This section follows a search for the pressure that brings the mean nearest-neighbour distance of ZrHfO4 (R-3m) to 2.1750 Å, with a tolerance of 0.0008 Å, based on r2SCAN runs in VASP. Runs are available at 0, 1.5, 3, 4.5 and 6 GPa and at no other settings, which means the setting in question can only be one of these.

Starting at 0 GPa, the calculation gives 2.1829 Å.

It is known that pressure usually brings the atoms closer together. With the current value too high, this pointed the search toward 1.5 GPa, and the run there gave 2.1789 Å.

A linear estimate from the last two results places the target near 3.0 GPa. The closest setting available is 3 GPa, where the value is 2.1751 Å.

This satisfies the tolerance, and the search is complete.